Which of 10 crystals of space group R3c has an elastic constant C13 of 88.17 GPa, within 4.00 GPa? Elastic constant C13 is calculated for one candidate at a time with PET-OMat-S in UPET 0.3.1. Table: volume per atom per candidate, from earlier calculations.

| candidate | volume per atom (Å³) |
|---|---|
| MnPtO3 | 11.5 |
| MgSiO3 | 8.6 |
| MnSnO3 | 12.3 |
| TiIrO3 | 11.0 |
| ZnSiS3 | 17.3 |
| RuBiO3 | 12.4 |
| CoRuO3 | 10.5 |
| CrCoO3 | 9.4 |
| MnGeO3 | 10.4 |
| Au3PS3 | 22.3 |

Trend used for selection, valid for crystals of space group R3c: a larger volume per atom usually goes with a lower elastic constant C13, according to earlier results. The search starts with MnPtO3, which gives 135.98 GPa. The result exceeds the target. The next choice, ZnSiS3, has a larger volume per atom of 17.3 Å³ and gives 43.45 GPa. Too low. Next candidate with a smaller volume per atom: RuBiO3 (12.4 Å³), result 102.92 GPa. Status: no match. Expected volume per atom range, from the results so far and the search rule: 12.4 Å³ to 17.3 Å³. Untried candidates in that range: none. Closest result: RuBiO3, with 102.92 GPa.